The task is to find the share of Mg replaced by Cd at which MgZnS2 (P3m1) has a maximum zone-centre vibration frequency of 379.03 cm⁻¹, within 0.20 cm⁻¹, using PBEsol calculations in VASP 6.6.1. Runs are possible at 0, 33.3, 66.7 and 100 %, and at no other settings.

At 66.7 %, the starting point, the result is 371.26 cm⁻¹.

This lies below the target. A second run at 0 % is needed to find the direction, and it gives 378.97 cm⁻¹. Done: 0 % gives 378.97 cm⁻¹, which meets the target after two runs.